At what strain along [100] under uniaxial stress does the volume per atom of AlGa2In3P6 (Cm) reach 22.778 Å³, within 0.020 Å³? Calculations with PET-MAD-S 1.6+D3(BJ) in UPET 0.3.1 answer this question. The available runs are limited to -1, 0, +1 and +2 %.

We begin at 0 %. The result is 22.647 Å³. The value so far is too low. It is known that stretching a crystal usually gives it more volume. The next setting is therefore +2 %, on the side this points to. It gives 22.889 Å³. By a linear estimate, the target lies at about +1.1 %. The closest setting we can use is +1 %, which gives 22.767 Å³. This lies within the tolerance. The search ends here.